We determine the biaxial strain in the (010) plane for which the volume per atom of Al4SbAs2P (Pm) comes to 23.205 Å³, within 0.030 Å³, by a sequence of calculations with PET-OMAD-S in UPET. At settings other than -2.25, -1.5, -0.75 and 0 %, no runs could be done.

The search begins at 0 %, where the result is 23.613 Å³. It is known that stretching a crystal usually gives it more volume. With the current value too high, the search therefore moves to -1.5 %, where the result is 23.185 Å³. This lies within the tolerance, and the search ends after two runs.